For CdTe (zinc blende), the share of Te replaced by S is varied until the mean nearest-neighbour distance comes to 2.6173 Å within 0.0100 Å, with each run calculated by PBEsol in the unnamed plane-wave code. We can run the calculations at 0, 25, 50, 75 and 100 %, and at no other settings.

At 75 %, the first result is 2.5723 Å. Since the value is too low and a single run gives no direction, 25 % is tried next, with a result of 2.6563 Å. Next, 50 % is chosen as the setting nearest to 48 %, where a straight line through the last two runs meets the target. It gives 2.6169 Å. This lies within the tolerance, so the search ends here.